To find the share of Ga replaced by Al at which LuGa3O6 (Cm) has a lattice parameter c of 5.8994 Å (within 0.0080 Å), I did a series of PBE runs with VASP. We can run at 0, 33.3, 66.7 and 100 %, but not at anything in between or beyond those.

Starting at 0 %, I obtained 6.0270 Å. The first run used a setting at one end of the range, and its result was too high. That leaves only the settings on one side, so I tried 66.7 % next, which gave 5.9031 Å. That falls within the tolerance, so no further runs were needed.